# Searching crystals that contain niobium for a wanted mean nearest-neighbour distance

The task was to find a crystal with a mean nearest-neighbour distance of 2.326 Å, within 0.030 Å, among 11 crystals that contain niobium. Calculations used r2SCAN+D3(BJ) in the unnamed plane-wave code, one crystal after another. The table below lists the known mean atomic mass of each candidate.

```
candidate   structure  mean atomic mass (u)
HfTaNb2S8        C2/m                  66.8
ZrNb3S8         P-3m1                  52.2
KNbO3            Amm2                  36.0
NaLiTaNbO6         R3                  40.0
NbWMo2S8         Imm2                  60.4
KNbO3             R3m                  36.0
NbRh           P4/mmm                  97.9
NbSeS             R3m                  68.0
NbMoS4             Cm                  52.8
TiNb             Cmmm                  70.4
TiNbPC         P4/mmm                  45.9
```

We relied on a trend seen in crystals that contain niobium. Where the mean atomic mass was higher, the mean nearest-neighbour distance was mostly larger too. The next candidate was picked on that basis.

1. ZrNb3S8 was calculated first. The mean nearest-neighbour distance was 2.485 Å.
2. Above the target. A crystal with a lower mean atomic mass was needed. We took TiNbPC (45.9 u), which gave 2.337 Å.

This was the crystal we were looking for. The search stopped.